Finding the pressure at which HfPtSe4 (P2/m) reaches a chosen lattice parameter a

This part asks at which pressure the lattice parameter a of HfPtSe4 (P2/m) comes to 5.818 Å, with a tolerance of 0.030 Å. To answer this, calculations were run with PBE+D3(BJ) in VASP. No settings other than 0, 2, 4, 6 and 8 GPa can be used in the calculations.

The first run, at 0 GPa, gives 5.894 Å. The current result is too high. From physics it is known that pressure usually shortens the lattice parameters. Following this, the next run used 4 GPa and gave 5.637 Å. The last two results suggest, using a straight line, that the target lies at about 1.2 GPa. The run at 2 GPa, the nearest available setting, gives 5.726 Å. Between 0 GPa and 2 GPa there are no further settings to try, and the target of 5.818 Å lies between their results without either being within the tolerance. The closest result is 5.894 Å, obtained with 0 GPa. A straight line between the two points crosses the target at about 0.9 GPa.

Below, the runs are shown together in one table, in the same order as they were carried out.

```
pressure (GPa),a (Å)
0,5.894
4,5.637
2,5.726
```